Let's find which pressure brings the minimum direct gap of ZnCd2F6 (Immm) to 5.32 eV, within 0.02 eV. The calculations use HSE06@PBE in GPAW. Just so it's clear, the relaxation of the structures was done earlier, with rev-vdW-DF2. We can only run the calculation at a fixed set of settings, namely 0, 3, 6 and 12 GPa.

The first run, at 0 GPa, gives 5.21 eV. So the opening run was at the edge of the range, and it gave too low a value. There is no room to go further out, which means every remaining candidate is on one side. We take 6 GPa next and get 5.43 eV. Using a straight line through the two latest runs, we'd expect the target at about 3.0 GPa. We run the nearest setting, 3 GPa, and get 5.33 eV. That is within the tolerance, so the search ends here, after three runs.